At what pressure does the volume per atom of Zn4SeS3 (P-43m) come to 18.899 Å³, within 0.100 Å³? Calculations with PBEsol in VASP 6.6.1 provide the answer. I could run the calculations only at the following settings: 0, 5, 10 and 15 GPa.

My first calculation was made at 0 GPa and gave 19.997 Å³. The last result was too high, and because pressure lowers the volume per atom, the following run used 5 GPa. It returned 18.864 Å³. With this value inside the tolerance, I ended the search, having made two runs.